Debye temperature among crystals of space group Pmmm

Out of 14 crystals of space group Pmmm, we want the one with a Debye temperature of 238.37 K, within 10.00 K. Calculations use MACE-MPA-0 in MACE and treat one candidate at a time. The table below lists the volume per atom for each candidate, taken from earlier calculations.

\begin{tabular}{lr}
\hline
candidate & volume per atom (Å³) \\
\hline
Hf4AlGaPt2 & 18.3 \\
ScNbGa2 & 17.3 \\
ZrHf3C3O & 12.5 \\
TiTaAl2 & 16.3 \\
Fe3Co3Pt2 & 12.7 \\
Fe3Co4Pd5 & 13.4 \\
Hf3Al5 & 17.9 \\
Zr2TiNbO8 & 12.4 \\
Ta3W5 & 16.8 \\
Mn2Ni4PdPt & 12.8 \\
YSc5N6 & 12.1 \\
NbVSi2 & 14.5 \\
CoCu2Ag & 13.3 \\
TiCoCuPt & 13.3 \\
\hline
\end{tabular}

What we know from crystals of space group Pmmm is that a larger volume per atom tends to come with a lower Debye temperature. The choice of candidates follows from this.

1. For ScNbGa2, the first crystal we calculate, the Debye temperature is 375.47 K.
2. The value exceeds the target. Next is Hf4AlGaPt2, with a larger volume per atom, namely 18.3 Å³. The calculation gives 238.07 K.

So this is the crystal we were looking for.